For SnO2 (rutile), the biaxial strain in the (001) plane was sought at which the mean nearest-neighbour distance equalled 2.04 Å to within 0.01 Å. All runs used PBEsol in GPAW 26.7.0. No runs could be made outside the settings -3, -2, -1 and 0 %.

The first run, at 0 %, gave 2.06 Å. The last result was too high. The next setting, -2 %, was chosen on the side indicated by the fact that stretching a crystal usually moves its atoms apart. It gave 2.02 Å. A straight-line estimate through the last two results gave roughly -1.0 %. Rounded to the nearest available setting, -1 %, this yielded 2.04 Å. The tolerance was met, and the search ended here.